### The band gap of AlGa2As3 (I-4m2) as a function of strain along [110] under uniaxial stress

At which strain along [110] under uniaxial stress does the band gap of AlGa2As3 (I-4m2) reach 0.61 eV, within 0.01 eV? Calculations with PBE in Quantum ESPRESSO 7.5 are used to answer this. Calculations are available at 0, +1, +2 and +3 % and at no other settings.

The first run, at 0 %, gives 0.63 eV.
The first run was placed at one end of the range of settings, and its result came out too high. Only settings on one side are left to try, so the search moves to +2 %, which gives 0.52 eV.
At +1 %, between 0 % and +2 %, whose results enclose the target, the calculation gives 0.58 eV.
Between 0 % and +1 %, two adjacent settings, the target of 0.61 eV is passed, but both results miss it by more than the tolerance. Of these, 0 % comes nearest, at 0.63 eV. Linear interpolation places the target at about +0.4 %.